### Search over pressure for the minimum direct gap of H4C8N (P-1)

The aim was a minimum direct gap of 1.28 eV for H4C8N (P-1), with a tolerance of 0.01 eV, reached by varying the pressure. All runs were done in GPAW with local orbitals at the LDA level. Structural relaxation had been done beforehand with r2SCAN+D3(BJ). Runs were available for 0, 1, 2 and 3 GPa, and only for these.

A first run was made at 0 GPa. It gave 1.47 eV. The value from the first run was too high. That run had used an extreme setting, so all remaining settings lay on one side of it, and 1 GPa came next, giving 1.36 eV. The straight line through the last two points crossed the target at about 1.7 GPa. At 2 GPa, the nearest setting, the result was 1.28 eV. With this the target of 1.28 eV was met within the tolerance, and the search stopped.

The following table records every run in the order it was made.

<table>
<tr><th>pressure (GPa)</th><th>minimum direct gap (eV)</th></tr>
<tr><td>0</td><td>1.47</td></tr>
<tr><td>1</td><td>1.36</td></tr>
<tr><td>2</td><td>1.28</td></tr>
</table>